For ZrVC2 (C2/m), we look for the strain along [100] under uniaxial stress that brings the volume per atom to 11.006 Å³, allowing a tolerance of 0.007 Å³. Each run is a calculation with r2SCAN in VASP. We should keep in mind that runs can only be made at the following settings: -1.6, -0.8, 0, +0.8 and +1.6 %.

We begin at +1.6 % and obtain 11.069 Å³. The value so far is too high. Since stretching a crystal usually gives it more volume, the next setting should lie on the side this indicates, and so we take 0 %, which gives 11.005 Å³. The run at 0 % gives 11.005 Å³, close enough to 11.006 Å³, and the search ends after two runs. Interpolated between the runs, the exact value of 11.006 Å³ would lie near +0.025 %.